# Searching crystals of four elements for a given minimum direct gap

Among 15 crystals of four elements, I looked for one with a minimum direct gap of 3.81 eV, within 0.20 eV, calculating one at a time with HSEsol in VASP 6.6.1. For the geometries, I used structures relaxed with PBEsol.

Here are the known values of the mean atomic mass for all the candidates.

\begin{tabular}{lrr}
\hline
candidate & structure & mean atomic mass (u) \\
\hline
AlGaCu2O4 & Pnnm & 36 \\
Zn3Cd2SeS4 & R3m & 63 \\
TiSnPb2O6 & P4mm & 68 \\
Al2GaInO6 & P-6m2 & 33 \\
NaAlSi2O6 & C2/c & 20 \\
ZrTiPb2O6 & R3m & 65 \\
AlIn4Sb2P3 & Cm & 82 \\
ZnPbSeS & P3m1 & 96 \\
ZrHf2TiS8 & I-42m & 63 \\
Ga2InBiO6 & P-3m1 & 56 \\
Mg2CrWO8 & Amm2 & 34 \\
BaSnP2O8 & C2/m & 37 \\
CaCdAsCl & P-6m2 & 66 \\
MgZnCd2O4 & P3m1 & 47 \\
SrCaTi2O6 & Cmcm & 32 \\
\hline
\end{tabular}

Among crystals of four elements, a higher mean atomic mass has mostly gone with a smaller minimum direct gap in earlier results. That steered which candidate I picked next. First up was TiSnPb2O6, with a result of 3.24 eV. To bring the value up, I chose Zn3Cd2SeS4, with a lower mean atomic mass of 63 u, and it gave 1.73 eV. The result for Zn3Cd2SeS4 moved away from the target, against the rule of thumb, so the mean atomic mass is clearly not all that counts. Since the result was too low, I moved to a crystal with a lower mean atomic mass, AlGaCu2O4 (36 u), and got 3.07 eV. Going by a straight line through the last two results, a mean atomic mass of about 21 u should hit the target. That made NaAlSi2O6, with 20 u, the next choice, and it gave 7.11 eV. A linear estimate from the last two results gives a mean atomic mass of about 33 u. The nearest candidate still left was Al2GaInO6 (33 u), which gave 3.62 eV. The target is met by Al2GaInO6, with 3.62 eV, and the search needed five runs.